We want to find, among 8 crystals of space group C222_1, one with a longitudinal speed of sound of 4.214 km/s give or take 0.090 km/s. Each candidate is calculated in turn using UPET with PET-MAD-S 1.6. The table below lists the mean nearest-neighbour distance of each candidate, taken from earlier calculations.

```json
[
  {"candidate": "Al3AsP2", "mean nearest-neighbour distance (Å)": 2.389},
  {"candidate": "AlGaInSb2P", "mean nearest-neighbour distance (Å)": 2.566},
  {"candidate": "Si4GeSn", "mean nearest-neighbour distance (Å)": 2.423},
  {"candidate": "AlGa2AsN2", "mean nearest-neighbour distance (Å)": 2.038},
  {"candidate": "In3SbP2", "mean nearest-neighbour distance (Å)": 2.607},
  {"candidate": "BaSrSi4", "mean nearest-neighbour distance (Å)": 2.709},
  {"candidate": "BaCaSi4", "mean nearest-neighbour distance (Å)": 2.656},
  {"candidate": "Si2Ge3Sn", "mean nearest-neighbour distance (Å)": 2.446}
]
```

Previous results for crystals of space group C222_1 show longitudinal speed of sound mostly decreasing as mean nearest-neighbour distance increases, so the candidates are chosen with that in mind.

The first candidate is Si2Ge3Sn, and its longitudinal speed of sound comes out at 5.111 km/s. That is too high, so we move to a crystal with a larger mean nearest-neighbour distance: In3SbP2, at 2.607 Å. It gives 4.240 km/s. The result lies within the tolerance, which makes this crystal the answer.